## Tuning the strain normal to the plane of C (diamond) by biaxial strain in the (001) plane

Target: strain normal to the plane of C (diamond) equal to 0.778 %, tolerance 0.200 %. Variable: biaxial strain in the (001) plane. Method: CHGNet 0.3.0. Program: the chgnet package. Runs are available only at the following settings: -2, -1, +1 and +2 %.

Starting at +1 %, the result is -0.859 %.

The current result is too low. It is known that a crystal that is stretched in a plane usually gets thinner across it. Accordingly, -2 % is chosen next. Result: 1.739 %.

From a linear estimate the target lies at about -0.9 %. At -1 %, the nearest available setting, the value is 0.675 %.

The search is terminated: the tolerance is satisfied after three runs.